A wanted in-plane stress for YCuO2 (P6_3/mmc) by adjusting the biaxial strain in the (0001) plane

At which biaxial strain in the (0001) plane does the in-plane stress of YCuO2 (P6_3/mmc) reach 1.810 GPa, within 0.200 GPa? Runs with TM in VASP answer this. The choice is limited to -1, -0.5, +0.5 and +1 %, since calculations are possible at these settings and at no others.

The first run, at +0.5 %, gives 0.880 GPa. It is known that more stretching needs more tensile stress. Because the current value is too low, the next run used +1 % and obtained 1.739 GPa. This is within the tolerance. The search is complete after two runs.